This section determines the biaxial strain in the (001) plane at which Al7As4P3 (C2) has an in-plane stress of −1.31 GPa, to within 0.30 GPa, using PBE calculations in VASP. I could run the calculations only at the following settings: -2, -1, +1 and +2 %.

My first calculation was made at −2 % and gave −2.85 GPa.

The last result was too low, and because more stretching needs more tensile stress, the following run used −1 %. It returned −1.40 GPa. This is within the tolerance, so the search ended there after two runs.